Which of 11 crystals of space group Fm-3m that contain oxygen has a longitudinal speed of sound of 7.006 km/s, to within 0.090 km/s? We calculate the longitudinal speed of sound one candidate at a time with PBE in the unnamed code.

Here are the volumes per atom of the candidates, from calculations done before.

| candidate | volume per atom (Å³) |
|---|---|
| Ba2NaRuO6 | 14.4 |
| Ba2SbPO6 | 13.5 |
| KSn2BiO6 | 13.7 |
| CaLaFe2O6 | 11.1 |
| BaCaRu2O6 | 12.6 |
| TaAlPb2O6 | 12.4 |
| Ba2NbRuO6 | 13.5 |
| KLaHf2O6 | 14.2 |
| CaLaAl2O6 | 10.8 |
| Sr2HfPbO6 | 14.9 |
| CaLaTi2O6 | 12.0 |

In earlier results for crystals of space group Fm-3m that contain oxygen, a larger volume per atom usually came with a lower longitudinal speed of sound. The search makes use of this.

The first candidate is Ba2NaRuO6, and its longitudinal speed of sound comes out as 4.895 km/s.

The result is below the target. Next is CaLaFe2O6, with a smaller volume per atom of 11.1 Å³, which gives 6.993 km/s.

So this is the crystal that matches the target of 7.006 km/s, and the search ends.